We search 15 crystals of space group C2 that contain oxygen for a band gap of 3.809 eV, within 0.200 eV, with one PBE calculation in GPAW per candidate. The formation energy of each candidate, known from earlier calculations, is listed below.

```
candidate    formation energy (eV/atom)
GeCO4                             −1.28
Ti3Sn3S2O2                        −1.01
HfSiSn2O8                         −2.10
Al3BiAs2O12                       −1.76
HfCdSi2O7                         −2.63
HfSi2O6                           −2.87
ZnCdP2O7                          −1.86
Ti3Ge3S2O2                        −0.96
TiWBi2O8                          −1.99
TiCdSi2O7                         −2.48
Mg3ZnGe4O12                       −1.96
LaYNb2O8                          −3.17
CdSi2GeO7                         −2.04
Ge2SnO6                           −1.50
Si3SnO8                           −2.34
```

Among crystals of space group C2 that contain oxygen, a higher formation energy has mostly gone with a smaller band gap in earlier results. The choice is guided by this.

The first candidate, Al3BiAs2O12, gives 1.929 eV.

A lower formation energy should raise the result, so HfCdSi2O7 (−2.63 eV/atom) is calculated next, giving 3.637 eV.

This result is within tolerance of the target, so this is the crystal sought.